## Identifying, among crystals that contain indium, a crystal with a given Fermi velocity

To find which of 9 crystals that contain indium reaches a Fermi velocity of 11.5 ×10⁵ m/s to within 0.2 ×10⁵ m/s, candidates were calculated in turn using revPBE as implemented in FLEUR. The underlying structures are those obtained from an earlier relaxation with PBE. The following table lists the candidates with their previously known mean atomic masses.

| candidate | structure | mean atomic mass (u) |
|---|---|---|
| In3Sn | Cmmm | 115.79 |
| InCuO2 | P4mm | 52.59 |
| In2Ag | R-3m | 112.50 |
| InCo2Ni | I4/mmm | 72.84 |
| ScInAg2 | Heusler | 93.88 |
| InP | NiAs type | 72.90 |
| InP | rock salt | 72.90 |
| InAu | P4/mmm | 155.89 |
| In2Ag | R3m | 112.50 |

The choice was guided by earlier results for crystals that contain indium, in which a higher mean atomic mass usually accompanied a higher Fermi velocity.

Starting with In2Ag (R-3m), the calculation gives a Fermi velocity of 10.9 ×10⁵ m/s. This is too low, so a crystal with a higher mean atomic mass is taken next: In3Sn, with a mean atomic mass of 115.79 u. It gives 9.7 ×10⁵ m/s. With In3Sn, the result moved away from the target despite the rule of thumb, a sign that the mean atomic mass does not account for everything. As the value is below the target, InAu is chosen next for its higher mean atomic mass of 155.89 u, and it gives 11.6 ×10⁵ m/s. This crystal is therefore the one that was sought, and the search ended there.